Among 10 crystals that contain iodine, the aim was to find one whose mean nearest-neighbour distance is 3.42 Å, give or take 0.02 Å. Each candidate was calculated in turn with MACE-MPA-0+D3(BJ), using MACE 0.3.16. For guidance, the table below gives the known mean atomic mass of each candidate.

```
candidate,mean atomic mass (u)
K2PtI4 (P4/mmm),112
CsPbI3 (cubic perovskite),144
CdHg3I2Br6 (Pmm2),121
ZrIN (R-3m),77
BiSbI6 (P312),137
Ag2IBr (P4mm),106
LaYI2O2 (Imma),86
YIO (P4/nmm),77
AuI (P4_2/ncm),162
LuNbP2I2 (Pm),97
```

For crystals that contain iodine, previous results suggest that where the mean atomic mass is higher, the mean nearest-neighbour distance is mostly larger too. I let that guide the search.

The first candidate was LaYI2O2, with a mean nearest-neighbour distance of 2.66 Å. Since the result is below the target, I picked CsPbI3, whose mean atomic mass is higher, at 144 u. It came out at 3.42 Å. So this is the crystal in question, and the search ended after two runs.